**Which of the crystals with the fluorite structure has the wanted bulk modulus**

Goal: find, among 10 crystals with the fluorite structure, a crystal whose bulk modulus is 90 GPa within 7 GPa. Calculations use PBE in the unnamed plane-wave code, one candidate at a time. From earlier runs, the mean nearest-neighbour distance of each candidate is as follows.

| candidate | mean nearest-neighbour distance (Å) |
|---|---|
| VO2 | 2.0557 |
| HgF2 | 2.4440 |
| BaF2 | 2.7048 |
| PbF2 | 2.5984 |
| CoSi2 | 2.3203 |
| SnO2 | 2.2271 |
| HfO2 | 2.2073 |
| MnSi2 | 2.3892 |
| CrH2 | 1.7807 |
| CdF2 | 2.3736 |

Within crystals with the fluorite structure, earlier results mostly pair a larger mean nearest-neighbour distance with a lower bulk modulus. The selection follows this.

1. For HfO2, the first candidate, the calculated bulk modulus is 246 GPa.
2. The result lies above the target, so the search moves to a larger mean nearest-neighbour distance. BaF2, at 2.7048 Å, gives 54 GPa.
3. A linear estimate from the last two results places the target near a mean nearest-neighbour distance of 2.6115 Å. The closest remaining candidate is PbF2 (2.5984 Å), which gives 67 GPa.
4. The linear estimate from the last two results is a mean nearest-neighbour distance of about 2.4102 Å. Of the crystals left, MnSi2, at 2.3892 Å, is nearest, and it gives 120 GPa.
5. The two most recent results, joined by a straight line, point to a mean nearest-neighbour distance of roughly 2.5076 Å. HgF2, with 2.4440 Å, is the nearest remaining candidate, and its calculation gave 86 GPa.

This is the crystal we were looking for, so the search stops here.